### Target elastic constant C11 among crystals that contain copper

We want to find, among 16 crystals that contain copper, one with an elastic constant C11 of 142.48 GPa, give or take 10.00 GPa. Candidates are calculated one after another with SevenNet-l3i5 in SevenNet 0.13.0. The table below lists the volume per atom for each candidate, taken from earlier calculations.

| candidate | structure | volume per atom (Å³) |
|---|---|---|
| GaInCu2O4 | P-3m1 | 12.736 |
| InCuPtSn | F-43m | 18.421 |
| Al4CuAg | P4/mmm | 17.894 |
| Ba2CuSe3 | P-6 | 39.774 |
| Co3Cu3Sn2 | R-3m | 13.563 |
| MgCuGeSnO6 | R3 | 10.914 |
| Ta2Al8NiCu | P4/mmm | 18.387 |
| In3CuAu2 | P-3m1 | 22.021 |
| CuRu3 | R-3m | 13.829 |
| Mn2AlInCd2Cu2 | P4mm | 15.982 |
| CuIr | P4/mmm | 13.575 |
| ScCuTe2 | P3m1 | 26.265 |
| AlCuWMo | F-43m | 14.804 |
| YGaCu2S4 | I-4 | 21.348 |
| InCuSn | P3m1 | 22.405 |
| ZnCu2O3 | P-3m1 | 9.728 |

Previous results for crystals that contain copper point to a trend: a larger volume per atom mostly comes with a lower elastic constant C11. The search follows this trend.

The search begins with CuRu3, giving 407.15 GPa. Too high, then, so we look for a larger volume per atom and pick ScCuTe2 (26.265 Å³). The result is 85.34 GPa. From a straight line through the last two results, the volume per atom we want is about 24.057 Å³. The nearest remaining candidate is InCuSn (22.405 Å³), giving 54.67 GPa. The result for InCuSn has moved away from the target, against the rule of thumb, so the volume per atom is clearly not all that counts. The search continues. Since the value is too low, a crystal with a smaller volume per atom comes next. That is AlCuWMo, at 14.804 Å³, and it yields 179.45 GPa. The last two results, taken on a straight line, reach the target at a volume per atom of approximately 17.056 Å³. The candidate closest to this value is Al4CuAg (17.894 Å³), for which the result is 137.52 GPa. This is the crystal in question, found after five runs.